**Setting the minimum direct gap of BN (P-6m2) by biaxial strain in the (0001) plane**

The aim is the biaxial strain in the (0001) plane at which the minimum direct gap of BN (P-6m2) comes to 4.112 eV, within 0.010 eV. The runs use LDA in FLEUR. Before these calculations, all structures had been relaxed with rev-vdW-DF2. No setting other than -1, 0, +1 and +2 % can be run.

A first calculation at 0 % returns 4.272 eV. This is too high, and a single run does not show which way to go. A second run at −1 % gives 4.350 eV.

By a linear estimate the target lies at about +2.1 %. The run at +2 %, the nearest setting, gives 4.113 eV. That result meets the target of 4.112 eV within the tolerance. The search stops after three runs.